**Target density of states near the Fermi level of W (bcc) and the corresponding thickness of a film with (111) faces**

The aim is to establish, by PBE calculations in VASP 6.6.1, the thickness of a film with (111) faces at which the density of states near the Fermi level of W (bcc) equals 1.6 states/eV per atom to within 0.1 states/eV per atom. The settings that can be calculated are 3.6, 7.3, 10.9 and 14.6 Å. Values in between cannot be run.

Starting at 14.6 Å, the value obtained is 0.4 states/eV per atom. Because the first setting was at the edge of the range and its value was too low, the remaining settings all lie in one direction. 7.3 Å follows and returns 0.9 states/eV per atom. Still short of the target, though moving towards it. At 3.6 Å, further on, the result is 1.7 states/eV per atom. The result is within tolerance of the target of 1.6 states/eV per atom, and the search closes here.